The question addressed here is at which share of In replaced by Al the density of In2O3 (R-3c) reaches 6.411 g/cm³, within 0.200 g/cm³. It is answered by LDA calculations in CP2K. Calculations can be carried out only at 0, 25, 50, 75 and 100 %.

At 25 %, the first calculation yields 6.845 g/cm³. The value exceeds the target. Since one run does not indicate the direction of change, a second calculation is made at 75 %. It gives 5.244 g/cm³. A linear estimate from the last two runs gives about 39 %. Since 50 % is the nearest available setting, it is used next, yielding 6.326 g/cm³. Since this is within the tolerance, the search terminates here, having required three runs.